Screening crystals that contain gallium for a target formation energy

I am looking for a crystal among 13 crystals that contain gallium whose formation energy is −0.277 eV/atom, give or take 0.030 eV/atom. Each candidate is calculated separately with PET-OMat-S+D3(BJ) in UPET.

From earlier calculations I already have the mean nearest-neighbour distance of every candidate. They are listed here.

| candidate | structure | mean nearest-neighbour distance (Å) |
|---|---|---|
| Ga3As2N | I-4m2 | 2.249 |
| Al5Ga3Te2Se3S3 | P3m1 | 2.461 |
| Ga2In3Sb2As3 | R3m | 2.584 |
| GaInTe2 | P-3m1 | 2.701 |
| YSc2GaN4 | I-4m2 | 2.229 |
| AlGa6InSb6As2 | Imm2 | 2.593 |
| GaIn5P6 | Pm | 2.484 |
| AlGa2InTe4 | P3m1 | 2.640 |
| AlGa3As2P2 | Cm | 2.382 |
| Zn2Ga2S5 | P-3m1 | 2.434 |
| Al2Ga3N5 | Cm | 1.908 |
| Al5GaIn6Se6S6 | P31m | 2.491 |
| Ga5AsP4 | I-4 | 2.366 |

For crystals that contain gallium, earlier results link a larger mean nearest-neighbour distance to a higher formation energy in most cases. That guided which candidate I took.

The first calculation, for Al5GaIn6Se6S6, gives a formation energy of −0.617 eV/atom. The value lies below the target, which points to a larger mean nearest-neighbour distance. The next candidate is GaInTe2, with 2.701 Å, and it yields −0.282 eV/atom. This is the crystal I was looking for, so the search ends here.